In this example we had 11 silicon-doped crystals and wanted to find one with a maximum gap near the Fermi level of 1.17 eV, within 0.10 eV. We calculated the maximum gap near the Fermi level with PBE in Quantum ESPRESSO, one candidate at a time.

For each candidate, the distance to the site's neighbours was available from earlier calculations, and we gathered these values into the table below.

\begin{tabular}{lrrr}
\hline
candidate & crystal structure & defect & mean distance to neighbours (Å) \\
\hline
NaAlO2 & R-3m & Si-doped, +1.2\% biaxial strain in the (0001) plane, cell of 28 atoms & 1.874 \\
Ga2O3 & R-3c & Si-doped, cell of 40 atoms & 1.850 \\
Sc3AlN4 & Pm-3m & Si-doped, cell of 32 atoms & 2.405 \\
ScAlN2 & C2/m & Si-doped, cell of 24 atoms & 2.067 \\
ZrHfGe2O8 & I-4 & Si-doped, cell of 24 atoms & 1.680 \\
ZrHfO4 & P-4m2 & Si-doped, cell of 24 atoms & 1.704 \\
Tl3AsO4 & P6\_3 & Si-doped, cell of 32 atoms & 1.655 \\
AlGa2InO6 & R3 & Si-doped, cell of 40 atoms & 1.838 \\
LaGaO3 & R-3c & Si-doped, cell of 30 atoms & 1.845 \\
GaInN2 & R-3m & Si-doped, cell of 28 atoms & 1.982 \\
AlInCu2O4 & P-3m1 & Si-doped, cell of 32 atoms & 1.891 \\
\hline
\end{tabular}

Among silicon-doped crystals, a larger distance to the site's neighbours had mostly gone together with a smaller maximum gap near the Fermi level in earlier results. This pattern helped us decide which candidate to try.

The first candidate was Si-doped LaGaO3, and its maximum gap near the Fermi level came out as 2.92 eV.

The last value was too high, so we looked for a larger distance to the site's neighbours. With 2.067 Å, Si-doped ScAlN2 fit, and it gave 1.17 eV.

This was the crystal we had been looking for, so the search stopped here.